# Tuning the share of O replaced by N to reach a chosen lattice parameter b in MgZn2CdO4 (Pm)

Take MgZn2CdO4 (Pm). We change its share of O replaced by N until the lattice parameter b is 3.3492 Å, within 0.0030 Å. The calculations are PET-OMat-S, done in UPET. The catch is that runs exist for 0, 6.25, 12.5 and 25 % and for nothing in between.

We start at 12.5 %. The result is 3.3245 Å. This falls short. One run cannot show the direction, so we check 25 %. It gives 3.2948 Å. From a straight line through the last two runs, the target sits at roughly 2.1 %. Running at 0 %, the closest option, gives 3.3600 Å. The last two runs define a straight line. That line reaches the target around 4.1 %. So we go to 6.25 %, which gives 3.3483 Å. This meets the target 3.3492 Å within the tolerance. No more runs are needed.